Tuning of LiScF4 (R-3m) toward a target minimum direct gap by means of the shear strain between [0001] and [1-100]

The shear strain between [0001] and [1-100] at which the minimum direct gap of LiScF4 (R-3m) reaches 5.972 eV, within 0.006 eV, is determined from calculations with PBEsol in GPAW 26.7.0. The settings accessible to the calculations are restricted to 0, +1.5, +3 and +4.5 %.

A first run at 0 % gives 6.060 eV. With the first run placed at the extreme setting and its value too high, all remaining candidates lay on one side. Of these, +1.5 % was calculated next and yielded 6.013 eV.

The last two runs define a straight line that meets the target near +2.8 %. The closest setting that can be used is +3 %, which gives 5.971 eV. The result therefore agrees with the target of 5.972 eV within the tolerance, so no further runs were made. In total, three runs were required.